Calculations with PBE in VASP were made, one candidate at a time, to find which of 9 crystals of space group Fm-3m had a maximum zone-centre phonon frequency without LO shift of 113.55 cm⁻¹ within 20.00 cm⁻¹. Earlier calculations had already given the volume per atom of every candidate. These values are listed below.

```
candidate,volume per atom (Å³)
Ca2TiPbO6,13.398
Cs2TiCl6,32.792
Sr3Cd,41.711
Ca2ZrPbO6,14.648
SrTi2PbO6,12.377
K2TiCl6,27.909
TiSnPb2O6,13.258
Rb2TiCl6,29.739
HgPb2TeO6,15.126
```

Earlier results for crystals of space group Fm-3m showed that those with a larger volume per atom mostly had a lower maximum zone-centre phonon frequency without LO shift. This guided the choice of candidates.

First, SrTi2PbO6 was calculated: 781.35 cm⁻¹. Since the value exceeded the target, Sr3Cd, with its larger volume per atom of 41.711 Å³, was taken next, giving 111.06 cm⁻¹. This was the crystal that was sought, and the search stopped after two runs.